## Finding the biaxial strain in the (0001) plane that sets the mean nearest-neighbour distance of B2O3 (R-3c)

For B2O3 (R-3c), the biaxial strain in the (0001) plane is changed until the mean nearest-neighbour distance is 1.3815 Å, within 0.0005 Å. All runs are done with rev-vdW-DF2 in VASP. Only the values 0, +1, +2 and +3 % can be sampled in the calculations.

A first run at 0 % yields 1.3749 Å.

The value is too low at this point. We moved to +2 %, since stretching a crystal usually moves its atoms apart. The new value is 1.3818 Å.

The value is within the tolerance. No further runs are needed. The search took two runs.